Among 10 crystals of space group Imm2 that contain sulfur, the search is for a crystal with a formation energy of -0.74 eV/atom, allowing 0.03 eV/atom. Each candidate's formation energy is computed in turn with AM05 in SIESTA 5.4.2.

The table below gives the known mean atomic mass of every candidate.

| candidate | mean atomic mass (u) |
|---|---|
| ZnHg4Se3S2 | 116.9 |
| ZnCd4Se3S2 | 81.6 |
| Cd2SnTeS2 | 89.2 |
| Al2W2SO7 | 47.1 |
| Al2W2S5O3 | 52.5 |
| Hg3SeS2 | 124.1 |
| AlGaTeS2 | 57.7 |
| SnPb2TeS2 | 120.8 |
| NbSbCS | 64.7 |
| TaNbCS | 79.5 |

Previous results for crystals of space group Imm2 that contain sulfur reveal that the mean atomic mass and the formation energy tend to rise together, those with a higher mean atomic mass mostly having a higher formation energy. This helps to narrow the search.

The first candidate is Al2W2SO7, whose formation energy comes out as -2.02 eV/atom. With the value below the target, ZnHg4Se3S2 is chosen for its higher mean atomic mass of 116.9 u. Its result is -0.36 eV/atom. Since the value is too high, the next candidate should have a lower mean atomic mass. ZnCd4Se3S2, with 81.6 u, gives -0.59 eV/atom. Linear estimation gives a mean atomic mass of about 58.6 u for the target. Among the candidates left, AlGaTeS2 lies nearest at 57.7 u, and its result is -0.74 eV/atom. With this value close to -0.74 eV/atom, the search has found its crystal after four runs.